We have 9 crystals of space group R3m that contain sulfur and want one with a formation energy of -1.0011 eV/atom, give or take 0.0200 eV/atom. Each candidate gets its own PET-OMat-S+D3(BJ) calculation in UPET.

From earlier calculations, the volume per atom of each candidate is known. The values are as follows.

```
candidate  volume per atom (Å³)
Cd7Se2S5                 26.150
CdZnS2                   22.221
BiSbSe2S                 26.480
Zn2HgS3                  21.451
Hg7Se2S5                 26.916
CdHgTeS                  30.203
MoS2                     17.455
Zn7Se2S5                 20.341
Ga4Se3S                  23.692
```

Earlier data on crystals of space group R3m that contain sulfur suggest that the volume per atom and the formation energy rise together: a larger volume per atom mostly comes with a higher formation energy. The choice of candidates follows this. The search starts with Zn2HgS3. Its formation energy is -0.6136 eV/atom. That is too high, so we pick a crystal with a smaller volume per atom: MoS2, with 17.455 Å³. It gives -1.0100 eV/atom. This crystal fits the target, and the search finishes after two runs.